Task: find the share of S replaced by Te that gave MgCdS2 (Cm) a lattice parameter b of 4.4043 Å, to within 0.0200 Å. The calculations were done with PBEsol in the unnamed code. Runs could be carried out only at 0, 25, 50, 75 and 100 %, so the search was restricted to these settings.

We began at 25 % and obtained 4.2057 Å. The value was too low. Since one run could not tell us the direction, we tried 50 % next and obtained 4.3243 Å. According to a straight line through the two latest points, the target lay near 67 %. A run at 75 %, as close to this as possible, gave 4.4477 Å. The runs for 50 % and 75 %, neighbours among the available settings, lay on either side of 4.4043 Å. Both were outside the tolerance, so no setting was found. The nearer result was 4.4477 Å for 75 %. Along a straight line between the two results, the target would have been reached at about 66 %.